This entry records a search for the biaxial strain in the (10-10) plane at which WMoTe2S2 (P-6m2) attains a density of 7.892 g/cm³ to within 0.010 g/cm³, using rev-vdW-DF2 in VASP. Calculations for this entry are available only at -1, -0.5, 0, +0.5 and +1 %.

The opening run is made at 0 % and comes out at 7.782 g/cm³. Given that stretching a crystal usually lowers its density, a result that is too low calls for a move toward −0.5 %. The run there gives 7.825 g/cm³. Taking a straight line through the previous two runs, the target falls at about −1.28 %, and the closest setting that can be used, −1 %, produces 7.891 g/cm³. The result lies within the allowed deviation from the target, so the search ends after three runs.